The question is at which biaxial strain in the (0001) plane the band gap of SrMg2N2 (P-3m1) reaches 1.705 eV, within 0.009 eV, and PBEsol calculations in FLEUR MaX-R8.1 are used to find it. The calculations can only be done at -0.8, 0, +0.8 and +1.6 %, not at values in between.

The first run, at 0 %, gives 1.828 eV. That is too high, and since a single run does not show which way to go, a second run was made at -0.8 %, giving 1.881 eV. A linear estimate from the last two results points to roughly +1.86 %. Running at +1.6 %, the nearest setting to that, gives 1.704 eV. This is close enough to the target of 1.705 eV, and the search ends after three runs.